In this search, the setting that changes is the share of Sb replaced by P, and the goal is a mean nearest-neighbour distance of 2.456 Å for Al3Ga2Sb3As2 (Cm), within 0.008 Å. All runs use PET-OMAD-S in UPET. The calculations can only be carried out at a fixed set of settings, namely 0, 33.3, 66.7 and 100 %.

At 100 %, the starting point, the result is 2.378 Å.
The first run already used a setting at one end of the available range, and its result came out too low. That leaves only settings on one side to try, so the next run uses 66.7 %. It gives 2.415 Å.
If the result changed in a straight line, the target would lie at about 30 %. The run at 33.3 %, the nearest available setting, gives 2.461 Å.
That result lies within the tolerance, and the search ends here, after three runs.